A hunt through crystals of three elements for a given effective electron mass

Among 9 crystals of three elements, we search for one with an effective electron mass of 0.09 mₑ, within 0.02 mₑ, calculating each candidate in turn with PBE+D3 in GPAW. A prior relaxation with PBE+D3(BJ) fixes the crystal structures used here.

Earlier work has calculated the band gap for all candidates. The table lists them.

```
candidate  structure  band gap (eV)
GaInS2           R3m          0.936
BiSbI6            R3          2.135
Ga6Se5S           Cm          0.875
AgAsBr4         C2/m          1.069
Al6PN5         P-6m2          1.248
Sn3Se5S           R3          0.462
In2SeS           P-1          0.717
In2SbBr           Cm          0.374
Ga2TeSe         P3m1          0.325
```

The search draws on a trend in earlier results for crystals of three elements. Those with a larger band gap mostly show a larger effective electron mass.

For GaInS2, the first candidate, the calculation returns 0.16 mₑ. That is too high, so we pick a crystal with a smaller band gap: In2SeS, with 0.717 eV. It gives 0.25 mₑ. Here the rule of thumb fails: In2SeS lands further from the target, and the band gap proves only a rough guide. The search continues. To bring the value down, we try Ga2TeSe, with a band gap of 0.325 eV, which is smaller. It returns 0.08 mₑ. This crystal fits the target, and the search finishes after three runs.